For Ti3TaSi4 (Pmmm), we look for the strain along [100] under uniaxial stress that gives a mean nearest-neighbour distance of 2.578 Å, to within 0.001 Å. Each run is a PBEsol calculation in VASP. The choice is restricted to -1.6, -0.8, 0, +0.8 and +1.6 %, since these are the only settings at which a run can be made.

We begin at 0 % and obtain 2.586 Å. So far the value is too high. Physics gives a clear hint here: stretching a crystal usually moves its atoms apart. Following that hint, we move to -0.8 % and obtain 2.582 Å.

Drawing a straight line through the last two results, we expect the target at roughly -1.60 %. We run at -1.6 %, the closest available setting, and obtain 2.578 Å. The run at -1.6 %, with 2.578 Å, meets the target, and we stop after three runs.